At which share of Se replaced by S does the mean nearest-neighbour distance of InCuSe2 (I-42d) reach 2.360 Å within 0.005 Å? Determined by calculations with PBEsol in the unnamed code. Runs are possible only at 0, 25, 50, 75 and 100 %.

At 100 % the value is 2.333 Å.

Since the first run, at an extreme setting, fell short, the remaining candidates all lie on one side. 50 % gives 2.358 Å.

That matches 2.360 Å within tolerance, and the search stops here, after two runs.